Screening films that contain oxygen for a target ionisation energy

Which of 15 films that contain oxygen has an ionisation energy of 7.1 eV, within 0.2 eV, is determined by calculating the ionisation energy of one candidate at a time with revPBE+D3(BJ) in CP2K. Geometries were taken from a prior relaxation with PBEsol.

The candidates and their band gap, known from earlier calculations, are as follows.

| candidate | crystal structure | film | band gap (eV) |
|---|---|---|---|
| SiO2(0001) | P3_221 | 9.1 Å | 3.83 |
| Al2O3(100) | C2/m | 11.5 Å | 4.52 |
| InGaZnO4(11-20) | R3m | 6.6 Å | 1.73 |
| LaLuCO(11-20) | R3m | 5.3 Å | 0.23 |
| Ga2O3(100) | C2/m | 11.9 Å | 2.33 |
| AlIn2Cu3O6(100) | C2/m | 21.1 Å | 0.22 |
| MgO(11-20) | wurtzite | 5.0 Å | 2.73 |
| MgSiO3(100) | C2/m | 20.7 Å | 3.24 |
| In2O3(0001) | R-3c | 7.3 Å | 1.71 |
| MgZnO2(010) | Pmc2_1 | 16.8 Å | 1.74 |
| La2AlGaO6(100) | I4/m | 10.8 Å | 3.41 |
| GeTe2O6(010) | P2_1/c | 13.8 Å | 2.53 |
| SiGeO4(100) | Pmn2_1 | 5.6 Å | 2.83 |
| MgSnO3(0001) | R-3 | 4.7 Å | 3.20 |
| K2HgO2(100) | I4/mmm | 5.8 Å | 0.49 |

Earlier results show that for films that contain oxygen the ionisation energy is mostly higher when the band gap is larger. The choice of candidates follows this trend. The search begins with In2O3(0001), which gives 6.6 eV. The result is too low. The next candidate therefore has a larger band gap: Ga2O3(100), at 2.33 eV, which gives 7.0 eV. This lies within the tolerance, which identifies this crystal as the one sought.